Using PET-OMAD-S in UPET, I searched for the share of Sr replaced by Ca at which Sr2BrN (R-3m) has a density of 4.2 g/cm³, within 0.1 g/cm³. Only the settings 0, 25, 50, 75 and 100 % are open to calculation here.

At 0 %, the first run gives 4.7 g/cm³.
At the extreme setting used first, the result was too high. I therefore turned to the remaining side and ran 25 %, which gives 4.5 g/cm³.
Not yet far enough, though in the right direction. At 75 % the result is 3.9 g/cm³.
Drawing a straight line through the last two points puts the target at about 50 %. At 50 %, the closest available setting, the result is 4.2 g/cm³.
This is within the tolerance, so I ended the search here.